**Finding the share of Sr replaced by Ba at which SrSnO3 (Imma) reaches a chosen lattice parameter a**

We want to find the share of Sr replaced by Ba at which SrSnO3 (Imma) has a lattice parameter a of 5.894 Å, within 0.007 Å. The runs are done with SevenNet-l3i5, using SevenNet. We should keep in mind that runs can only be made at the following settings: 0, 25, 75 and 100 %.

The first run, at 100 %, gives 5.922 Å.

With the first run at one end of the range and its value too high, there is only one direction left to search. 25 % comes next and yields 5.827 Å.

Treating the last two runs as lying on a straight line, the target falls at about 78 %. At 75 %, the nearest available setting, we find 5.892 Å.

That lies within the tolerance of the target, so the search ends here.

The following table gathers the runs from the preceding steps, kept in their original order.

```
share replaced (%)	a (Å)
100	5.922
25	5.827
75	5.892
```